Finding the pressure that gives ScGaN2 (P4/mmm) a chosen lattice parameter c

Our goal: tune the pressure until the lattice parameter c of ScGaN2 (P4/mmm) comes to 4.3988 Å, to within 0.0050 Å. Each run is a PBE calculation done in ABINIT. The settings we can run are 0, 3, 6 and 12 GPa, and those are the only ones available to us.

The first run is at 12 GPa, and it gives 4.3532 Å. The result is too low. It helps to recall that pressure usually shortens the lattice parameters. Following that, we try 3 GPa, which gives 4.4203 Å. A straight line through the two most recent points crosses the target at about 5.9 GPa. Running at the nearest setting, 6 GPa, gives 4.3963 Å. This one is on target: 6 GPa gives 4.3963 Å. In all, we needed three runs.